Our search covers 11 crystals of space group R-3m. The target is an elastic constant C13 of 29 GPa with a tolerance of 5 GPa. Each step is one calculation with PBEsol in Quantum ESPRESSO. Earlier calculations provide a useful starting point. The table lists the volume per atom of every candidate.

```
candidate,volume per atom (Å³)
LaAgF4,16.0
ScAl2InN4,10.1
Zr2CN,12.3
BaZn,31.7
Y3InN4,13.8
ZrTaC2,11.7
MgGeO2,11.3
Sr2HN,19.2
Sc4C3,15.6
ScAuTe2,31.4
YScIn2N4,12.6
```

We can make use of earlier results for crystals of space group R-3m. In those, the volume per atom and the elastic constant C13 mostly move in opposite directions, so a larger volume per atom points to a lower elastic constant C13.

1. Our first calculation is for ScAl2InN4. The elastic constant C13 is 93 GPa.
2. We are above the target, so the next crystal should have a larger volume per atom. Sr2HN fits, with 19.2 Å³, and gives 20 GPa.
3. Following the straight line through the last two results leads to a volume per atom near 18.1 Å³. The best match left is LaAgF4, at 16.0 Å³. Its value is 41 GPa.

No crystal turned up this time. Taken together, the results and the search rule point to a volume per atom between 16.0 Å³ and 19.2 Å³. Yet every candidate still untried lies outside that interval. So the search closes here, and the best result remains that of Sr2HN, with 20 GPa.